# Solution sheet: biaxial strain in the (001) plane and the volume per atom of HfTiSi2 (P2_1/m)

We look for the biaxial strain in the (001) plane that brings the volume per atom of HfTiSi2 (P2_1/m) to 16.21 Å³. A deviation of 0.01 Å³ is allowed. The method is CHGNet 0.3.0, in the chgnet package. The choice of setting is limited to -1.6, -0.8, 0, +0.8 and +1.6 %.

The first run is at 0 %. It gives 16.13 Å³. So far the value is too low. Since stretching a crystal usually gives it more volume, we move to +1.6 %. The result is 16.28 Å³. The last two runs give a straight line. It reaches the target at about +0.85 %. We run at +0.8 %, the nearest setting, and get 16.21 Å³. That is close enough. The search took three runs.